For HgSnTeSe (Ima2), the pressure is to be found at which the mean nearest-neighbour distance equals 2.850 Å within 0.002 Å. Runs are made with PBE in GPAW. The available settings are restricted to 0, 1.5, 3 and 6 GPa.

The first run, at 0 GPa, gives 2.864 Å. A value that is too high has been obtained up to this point. Given that pressure usually brings the atoms closer together, the next run is made at 1.5 GPa. The result is 2.849 Å. The target of 2.850 Å is thus reached within the tolerance, and the search ends here.